**The mean nearest-neighbour distance of FeNi (C2/m) as a function of biaxial strain in the (100) plane**

We want to find the biaxial strain in the (100) plane at which FeNi (C2/m) has a mean nearest-neighbour distance of 2.463 Å, to within 0.001 Å. The calculations use PET-OMat-S in UPET 0.3.1. Only the settings -1.5, -0.75, 0, +0.75 and +1.5 % can actually be computed here.

The first run, at 0 %, gives 2.457 Å. That is too low, and one run cannot tell us which way to go, so we try -1.5 % next. It gives 2.464 Å. This is within tolerance: 2.464 Å at -1.5 %, found in two runs. An interpolation between the runs puts the exact 2.463 Å at about -1.286 %.